Ge (diamond): choice of thickness of a hydrogen-capped film with (111) faces for a target ionisation energy

For Ge (diamond), the thickness of a hydrogen-capped film with (111) faces is varied until the ionisation energy comes within 0.007 eV of 4.333 eV. All runs use WC in GPAW. All calculations start from structures that had been relaxed with PBEsol. The choice of setting is limited to 9.8, 13.1, 16.4 and 19.7 Å.

At 9.8 Å, the first result is 4.447 eV. The first run sat at the edge of the available settings. It came out too high. Settings on only one side are left to try. The run with 13.1 Å gives 4.373 eV. Not far enough yet. The next setting is 16.4 Å, further in the same direction. It gives 4.329 eV. This lies close enough to the target of 4.333 eV. The search stops after three runs.